To determine the biaxial strain in the (110) plane at which ScVO4 (I4_1/amd) attains a strain normal to the plane of -3.448 %, within 0.400 %, a series of r2SCAN calculations was carried out in VASP 6.6.1. Calculations are available only at -3, -1.5, +1.5 and +3 %, so the search is confined to these settings.

Starting at -1.5 %, the calculation gives 1.799 %. Because a crystal that is stretched in a plane usually gets thinner across it, a result that is too high points to the side of the range where +3 % lies, and the run at that setting gave -3.462 %. This lies within the tolerance, and the search ended there. Exactly -3.448 % would correspond, by interpolation between the runs, to roughly +2.99 %.